**Finding among crystals of space group P2_1/m a crystal with a given density**

Among 11 crystals of space group P2_1/m, the workflow searches for one with a density of 3.1 g/cm³ within 0.3 g/cm³. The density is obtained from PBE calculations in VASP, one candidate at a time.

For all candidates, the mean atomic mass is available before the search begins. The values are as follows.

```
candidate  mean atomic mass (u)
ScS                       38.51
BN                        12.41
Na2SrO2                   33.12
TiRu4                     90.43
NaOs                     106.61
P                         30.97
Ge2Sn                     87.99
Cu2Mo                     74.35
Cu                        63.55
Mg4S                      25.86
Ca3TiN3                   30.02
```

The choice of candidates is guided by earlier results for crystals of space group P2_1/m: there, a higher mean atomic mass mostly comes with a higher density. The first calculation is for Ge2Sn. Its density comes out as 6.5 g/cm³. To bring the value down, the next candidate should have a lower mean atomic mass. The choice is ScS, at 38.51 u, which gives 3.6 g/cm³. The last two results, joined by a straight line, meet the target at a mean atomic mass of about 29.98 u. Of the remaining crystals, Ca3TiN3 (30.02 u) is closest. It gives 3.0 g/cm³. That meets the target of 3.1 g/cm³ within the tolerance, and the search stops after three runs.